The aim here is to find which of 15 crystals that contain strontium has a maximum zone-centre phonon frequency without LO shift of 648.5 cm⁻¹ within 20.0 cm⁻¹, calculating the maximum zone-centre phonon frequency without LO shift with PET-OMat-S in UPET 0.3.1 for one candidate at a time.

Known from earlier work, the mean nearest-neighbour distance of each candidate appears in the table below.

| candidate | mean nearest-neighbour distance (Å) |
|---|---|
| Sr2GaAsN4 (P4mm) | 2.069 |
| BaSrCd4Sb4 (P2/m) | 3.037 |
| SrGaCO2 (P4/mmm) | 2.185 |
| Sr3HfSn2S9 (Cmmm) | 2.641 |
| Ba3Sr3Pb2S2 (P-4m2) | 3.166 |
| Sr2MnPtO6 (P4/mmm) | 2.134 |
| SrAs2O6 (P-31m) | 1.945 |
| BaSrRu2O6 (Fm-3m) | 2.172 |
| KSrAl7Ge (P4mm) | 2.807 |
| SrZnGaPt (R3m) | 2.739 |
| Sr3CdFe2O6 (C2/m) | 2.192 |
| SrSn2P2 (P-3m1) | 2.759 |
| SrMnNO2 (P4/mmm) | 2.109 |
| SrZrZn4Sb4 (P2/m) | 2.803 |
| SrZrC4 (C2/m) | 1.694 |

Since earlier results for crystals that contain strontium mostly pair a larger mean nearest-neighbour distance with a lower maximum zone-centre phonon frequency without LO shift, candidates were chosen with this in mind. For BaSrCd4Sb4, the first candidate, the calculated maximum zone-centre phonon frequency without LO shift is 128.5 cm⁻¹. As the result falls short of the target, Sr3HfSn2S9, with a smaller mean nearest-neighbour distance of 2.641 Å, is calculated next and gives 408.6 cm⁻¹. A straight line through the last two results puts the target at a mean nearest-neighbour distance of about 2.302 Å. Of the candidates left, Sr3CdFe2O6 comes nearest, at 2.192 Å, and it gives 528.2 cm⁻¹. The two most recent results, joined by a straight line, point to a mean nearest-neighbour distance near 1.740 Å, and SrZrC4, with 1.694 Å the closest of those left, gives 1624.1 cm⁻¹. From a straight line through the last two results, the target should lie at a mean nearest-neighbour distance of about 2.137 Å. Among the remaining crystals, Sr2MnPtO6, at 2.134 Å, is closest and gives 637.2 cm⁻¹. This is the crystal that was sought, and the search ends here.